Finding a crystal with a chosen effective hole mass among crystals that contain lead

In this example we had 10 crystals that contain lead and wanted to find one with an effective hole mass of 1.26 mₑ, within 0.10 mₑ. We calculated the effective hole mass with PBE in VASP, one candidate at a time.

For each candidate, the band gap was available from earlier calculations, and we gathered these values into the table below.

<table>
<tr><th>candidate</th><th>structure</th><th>band gap (eV)</th></tr>
<tr><td>SnPbO3</td><td>I4/m</td><td>1.43</td></tr>
<tr><td>SnPb2S4</td><td>Ama2</td><td>1.73</td></tr>
<tr><td>SrTi2PbO6</td><td>Cmcm</td><td>1.53</td></tr>
<tr><td>Cs2GePbI6</td><td>P4/mmm</td><td>0.86</td></tr>
<tr><td>BaPbI2F2</td><td>R-3m</td><td>2.33</td></tr>
<tr><td>Si2GePbN4O2</td><td>P1</td><td>1.57</td></tr>
<tr><td>SnPb3Te4</td><td>P4/mmm</td><td>0.43</td></tr>
<tr><td>Ag2GePbSe4</td><td>I-4</td><td>0.52</td></tr>
<tr><td>Pb2BrClF2</td><td>P4mm</td><td>3.02</td></tr>
<tr><td>Sr2HfPbO6</td><td>P4/m</td><td>1.29</td></tr>
</table>

We used a trend seen in earlier results for crystals that contain lead: those with a larger band gap mostly had a larger effective hole mass. This guided which candidate we picked. The first candidate was SnPb3Te4, and its effective hole mass came out as 0.09 mₑ. The last value was too low, so we looked for a larger band gap. With 1.29 eV, Sr2HfPbO6 fit, and it gave 1.22 mₑ. That was close enough, and we had found the crystal we were after.